Using PBEsol in VASP, we look for the pressure at which the density of BaSrZr2O6 (Fm-3m) equals 6.29 g/cm³ to within 0.02 g/cm³. Keep in mind that calculations are available only at 0, 4, 8 and 16 GPa, so the answer has to be one of these settings.

We start at 4 GPa and obtain 5.95 g/cm³. So far the result is too low. Recall that pressure raises the density. Following that, we try 16 GPa next and obtain 6.30 g/cm³. This is within the tolerance, so the search stops here.